Target: a density of states near the Fermi level of 0.336 states/eV per atom ± 0.050 states/eV per atom, sought among 14 crystals of the CsCl type. Each candidate is a separate PBEsol calculation in Elk 10.4.9. The calculations use structures previously relaxed with a different method, r2SCAN. Each candidate's mean atomic mass, known in advance, is as follows.

| candidate | mean atomic mass (u) |
|---|---|
| AlRu | 64.0 |
| PtIr | 193.7 |
| NbPt | 144.0 |
| AlRh | 64.9 |
| LaIn | 126.9 |
| GaCo | 64.3 |
| AlPd | 66.7 |
| VPt | 123.0 |
| TiPt | 121.5 |
| AlCu | 45.3 |
| AgW | 145.9 |
| AgRu | 104.5 |
| TaPt | 188.0 |
| AlNi | 42.8 |

The choice was guided by earlier results for crystals of the CsCl type: where the mean atomic mass is higher, the density of states near the Fermi level is mostly higher as well.

The first candidate is PtIr, with a density of states near the Fermi level of 1.540 states/eV per atom.

Too high. Moving to a lower mean atomic mass, the search takes AlPd, at 66.7 u, which returns 0.317 states/eV per atom.

This crystal is therefore the one sought, and the search ends here.